## Search over biaxial strain in the (0001) plane for a chosen band gap of AlGaO3 (R3c)

For AlGaO3 (R3c), the biaxial strain in the (0001) plane that gives a band gap of 3.87 eV, within 0.02 eV, is sought with PBE calculations in Quantum ESPRESSO. Runs can be made at -1.6, -0.8, 0, +0.8 and +1.6 % and at no other settings.

Run one: 0 %, with 3.64 eV. The value falls short of the target, and the right direction is not yet clear. At −0.8 %, the result is 3.76 eV. A straight line through the last two runs reaches the target at about −1.53 %. The nearest available setting, −1.6 %, gives 3.87 eV. The run at −1.6 % lands within tolerance: 3.87 eV. Total: three runs.